Among 12 lead-doped crystals, we look for one with a substitution energy of 2.65 eV within 0.30 eV, calculating candidates one at a time with r2SCAN in the unnamed code. Previously calculated distances to the site's neighbours of the candidates are given in the table below.

```
candidate	crystal structure	defect	mean distance to neighbours (Å)
AlAgO2	Pna2_1	Pb-doped, cell of 32 atoms	2.1490
In	I4/mmm	Pb-doped, cell of 27 atoms	3.3713
InCuTe2	I-42d	Pb-doped, cell of 32 atoms	3.0122
InAlN2	I-42d	Pb-doped, cell of 32 atoms	2.2837
MnGaGe	P4/nmm	Pb-doped, cell of 24 atoms	2.8930
GaInSb2	Cm	Pb-doped, cell of 32 atoms	3.1700
In2O3	R3m	Pb-doped, cell of 35 atoms	2.1429
AlGa5N6	P3m1	Pb-doped, cell of 48 atoms	2.2051
MnAl12	Im-3	Pb-doped, cell of 26 atoms	2.9074
BaCuSi2P3	P2_1/m	Pb-doped, cell of 28 atoms	2.6336
Zn3Al2SnO8	Cm	Pb-doped, cell of 28 atoms	2.1907
Zn2AlCuTe4	I-42m	Pb-doped, cell of 40 atoms	2.9794
```

Since earlier results for lead-doped crystals show that a larger distance to the site's neighbours mostly goes with a lower substitution energy, the choice follows this trend.

The first candidate, Pb-doped AlGa5N6, gives 4.93 eV. Since the result is too high, we turn to a larger distance to the site's neighbours and take Pb-doped BaCuSi2P3 (2.6336 Å). It gives 1.61 eV. This is too low, so a crystal with a smaller distance to the site's neighbours follows: Pb-doped InAlN2 (2.2837 Å), which gives 2.48 eV. This is the crystal sought, and the search ends.